We seek the thickness of a film with (100) faces at which HfO2 (P4_2/nmc) has an electron affinity of 1.85 eV, to within 0.02 eV. The electron affinity is calculated with PBEsol using VASP. Consider only 3.6, 5.4, 7.1 and 8.9 Å, since runs at any other setting are not possible here.

The run at 5.4 Å returns 2.11 eV. Too high. To learn which way to move, a second run follows at 3.6 Å, giving 2.25 eV. The previous change went the wrong way. Going to the other side, at 7.1 Å, gives 2.10 eV. The value moved toward the target but did not reach it, so we continue to 8.9 Å. The result is 1.85 eV. This meets the target of 1.85 eV within the tolerance. The search ends after four runs.